At what thickness of a film with (11-20) faces does the ionisation energy of InSb (wurtzite) come to 4.838 eV, within 0.010 eV? Calculations with PBE in PySCF answer this. The structures used here come from an earlier relaxation with LDA. The available settings are limited to 4.5, 6.8, 9.1 and 11.4 Å.

Starting at 4.5 Å, the result is 4.913 eV. The value from the first run, made at one end of the range of settings, is too high. The remaining candidates all lie on one side of it. Taking 6.8 Å next, we get 4.837 eV. The result falls within the tolerance, so the search is finished after two runs.